Here we have 13 crystals of space group Pm that contain nitrogen, and we want the one whose band gap is 0.525 eV, within 0.090 eV. We'll compute band gap candidate by candidate with LDA in GPAW. For the structures, we started from ones relaxed with PBE. What we do know up front is the mean atomic mass of every candidate:

\begin{tabular}{lr}
\hline
candidate & mean atomic mass (u) \\
\hline
AlGaInBN4 & 34.8 \\
Ta3Nb3C2N4 & 75.1 \\
AlB5Sb3N3 & 40.7 \\
SiGeSnN4 & 39.4 \\
Zr3Si2GeN8 & 36.8 \\
Al4PN3 & 22.6 \\
Al5InN6 & 27.8 \\
Al3Ga2InN6 & 34.9 \\
ScGa3In4N8 & 51.6 \\
ZrSi5N8 & 24.6 \\
Hf2Ti3Mo3N8 & 56.3 \\
Al3In2As3N8 & 40.5 \\
GaInB2N4 & 32.8 \\
\hline
\end{tabular}

For crystals of space group Pm that contain nitrogen, a higher mean atomic mass has mostly gone with a smaller band gap in earlier results, so that's a useful guide here.

First up is Al3Ga2InN6: 1.852 eV. Too high. Next is Hf2Ti3Mo3N8, whose mean atomic mass is higher at 56.3 u, and it gives 0.000 eV. From a straight line through the last two results, the target sits at about 50.2 u in mean atomic mass. Nearest of the remaining candidates is ScGa3In4N8 (51.6 u), which gives 0.478 eV. That matches the target of 0.525 eV within the tolerance, so this crystal is the one we wanted.